Calculations with PBEsol in the unnamed code are used to find the share of Hf replaced by Zr at which HfSiC2 (Cm) has a density of 6.16 g/cm³, within 0.10 g/cm³. Calculations can be carried out at 0, 25, 50, 75 and 100 % and at no other settings.

A first run is made at 75 % and gives 5.42 g/cm³.

A second run at 25 % is needed, because the first value is too low and one run gives no direction. It yields 6.87 g/cm³.

A linear estimate from the last two runs places the target at about 49 %. The run is made at 50 %, the nearest available setting, and gives 6.16 g/cm³.

The target of 6.16 g/cm³ is thereby met within the tolerance. No further runs are needed.

A complete list of the runs, in the order in which they were carried out, is given below.

| share replaced (%) | density (g/cm³) |
|---|---|
| 75 | 5.42 |
| 25 | 6.87 |
| 50 | 6.16 |